Goal: among 12 crystals that contain oxygen, find one with an effective electron mass of 0.32 mₑ, within 0.02 mₑ. Effective electron mass is calculated one candidate at a time with PBEsol in FLEUR. The crystal structures used here had been relaxed with PBE.

For each candidate, band gap is already known from earlier calculations:

| candidate | structure | band gap (eV) |
|---|---|---|
| HfO2 | I4_1/amd | 4.33 |
| AlIn3O6 | Cm | 0.88 |
| AlInCdO4 | R3m | 0.86 |
| KNbO3 | R3m | 2.41 |
| NaLuO2 | R-3m | 3.46 |
| AlInO3 | R3c | 2.21 |
| GeSnO3 | Amm2 | 0.93 |
| Li7AgO4 | P-43m | 2.32 |
| HfO2 | rutile | 3.80 |
| AlGaCu2O4 | P-3m1 | 1.16 |
| CaSnO3 | cubic perovskite | 1.26 |
| Y2O3 | R-3c | 4.37 |

The choice follows a trend seen before in crystals that contain oxygen. A larger band gap there mostly means a larger effective electron mass.

Starting point AlIn3O6, result 0.17 mₑ. Result too low. Next candidate AlInO3, band gap 2.21 eV, larger than before. Result 0.27 mₑ. The result is below target, so KNbO3, with a larger band gap of 2.41 eV, is next. It gives 0.89 mₑ. This is too high, so a crystal with a smaller band gap comes next: Li7AgO4, whose band gap is 2.32 eV. It gives 0.53 mₑ. Search closed without a match. From the results so far and the selection rule, the wanted crystal should have a band gap between 2.21 eV and 2.32 eV, but none of the untried candidates falls in that range. Closest result: 0.27 mₑ for AlInO3.